At what biaxial strain in the (001) plane is the density of Co3NiSi8 (C2/m) equal to 4.863 g/cm³, within 0.004 g/cm³? We answer with MACE-MPA-0 runs in MACE. We may compute the crystal at -1, -0.5, 0, +0.5 and +1 % and at no other setting.

The first run, at 0 %, gives 4.882 g/cm³.

Because stretching a crystal usually lowers its density, a result that is too high calls for +1 % next. It gives 4.841 g/cm³.

A linear estimate gives about +0.46 %. The nearest setting that can be run is +0.5 %. It gives 4.861 g/cm³.

The result meets the target 4.863 g/cm³ within the tolerance, so no further run is needed.